## The maximum gap near the Fermi level of lithium-doped crystals and the choice of a crystal

Among 11 lithium-doped crystals, we look for one whose maximum gap near the Fermi level is 1.17 eV, to within 0.04 eV. Each candidate is calculated in turn with PBEsol, using the unnamed code. Previous calculations provide the distance to the site's neighbours for all candidates. They are shown in the table that follows.

| candidate | crystal structure | defect | mean distance to neighbours (Å) |
|---|---|---|---|
| Cs4CdAsP | R3m | Li-doped, cell of 28 atoms | 2.40 |
| Pb6Te2Se3S | P3m1 | Li-doped, cell of 36 atoms | 2.96 |
| SiC | P3m1 | Li-doped, cell of 70 atoms | 2.08 |
| Zn3Ga2Se6 | R3 | Li-doped, cell of 33 atoms | 2.46 |
| La2MgMnO6 | R-3 | Li-doped, cell of 40 atoms | 2.02 |
| In2O3 | R-3c | Li-doped, cell of 30 atoms | 2.21 |
| Mg2AsI | P3m1 | Li-doped, −0.75% biaxial strain in the (0001) plane, cell of 36 atoms | 2.47 |
| Pb5Te3Se2 | R-3m | Li-doped, cell of 30 atoms | 2.97 |
| Ge3N4 | P6_3/m | Li-doped, cell of 42 atoms | 1.90 |
| Zn5HgTe5Se | P3m1 | Li-doped, cell of 36 atoms | 2.67 |
| ZnSiN2 | I-42d | Li-doped, cell of 32 atoms | 2.06 |

In earlier results for lithium-doped crystals, the crystals whose distance to the site's neighbours is larger mostly have a maximum gap near the Fermi level that is smaller. This trend guides the choice.

For Li-doped Pb5Te3Se2, the first candidate, the calculation gives a maximum gap near the Fermi level of 0.61 eV. The result lies below the target. We therefore turn to a crystal with a smaller distance to the site's neighbours, namely Li-doped Zn5HgTe5Se (2.67 Å), and obtain 0.62 eV. This is too low, so the next candidate should have a smaller distance to the site's neighbours: Li-doped Cs4CdAsP, with a distance to the site's neighbours of 2.40 Å. It gives 0.61 eV. With Li-doped Cs4CdAsP the value moved the wrong way. The distance to the site's neighbours guides the search, but it does not decide everything, and we carry on. To bring the value up, we move to a smaller distance to the site's neighbours and take Li-doped SiC, at 2.08 Å. The calculation gives 1.14 eV. This crystal satisfies the search, which ends here after four runs.